Among 11 crystals that contain lithium, I want the one whose volume per atom comes to 21.1 Å³ within 0.6 Å³. The volume per atom is calculated with PBEsol in VASP, candidate by candidate. Known mean atomic mass of each candidate:

```
candidate   structure  mean atomic mass (u)
Li2CoNiO4        C2/m                    24
Li2TaNbSe6         R3                    76
NaLi3           Fm-3m                    11
LiMgSn       P6_3/mmc                    50
LiZn3SbO6        R-3c                    38
LiAgBrCl         P3m1                    58
LiHf2AlO6        Pmm2                    49
LiNbO2          P-3m1                    33
LiNiSe2S2        P2/m                    48
Rb2LiSbI6       Fm-3m                   106
LiCu3O2          R-3m                    38
```

I go by a trend from earlier results for crystals that contain lithium: the ones with a higher mean atomic mass mostly also have a larger volume per atom.

First candidate: LiNiSe2S2. Its volume per atom comes out as 17.3 Å³. Too low, so next a crystal with a higher mean atomic mass: LiAgBrCl, at 58 u. It gives 24.8 Å³. Linear estimate: a mean atomic mass of about 53 u. Among the remaining crystals LiMgSn comes closest at 50 u. It gives 21.5 Å³. This is the crystal sought. Search finished after three runs.